# A search among crystals of space group P3m1 for a wanted value of volume per atom

To find a volume per atom of 7.4 Å³, within 0.7 Å³, among 13 crystals of space group P3m1, I ran PET-OMAD-S calculations in UPET for one candidate after another.

The candidates and their known mean atomic masses are as follows.

| candidate | mean atomic mass (u) |
|---|---|
| GaB5As3P3 | 36.79 |
| Al7InN8 | 25.98 |
| VSi3C4 | 22.91 |
| Zn2HgTe2Se | 110.92 |
| HgPbTeSe | 153.59 |
| Al6AsPN4 | 26.98 |
| HfSiGeC | 72.80 |
| Al2BSb3 | 71.68 |
| AlB2N3 | 15.10 |
| ZrTi2Ta2VC6 | 55.99 |
| Nb2WCN2 | 68.28 |
| AlIn2As2P | 72.91 |
| CdSnPbSe3 | 112.54 |

For crystals of space group P3m1, previous results indicate that the mean atomic mass and the volume per atom tend to rise together: where the mean atomic mass is higher, the volume per atom is mostly larger as well. This informs the order of candidates. For the first candidate, AlIn2As2P, the volume per atom comes out as 25.5 Å³. Since the result is above the target, I chose a crystal with a lower mean atomic mass, namely AlB2N3 (15.10 u), which gave 7.4 Å³. With this result, the crystal sought has been found, after two runs.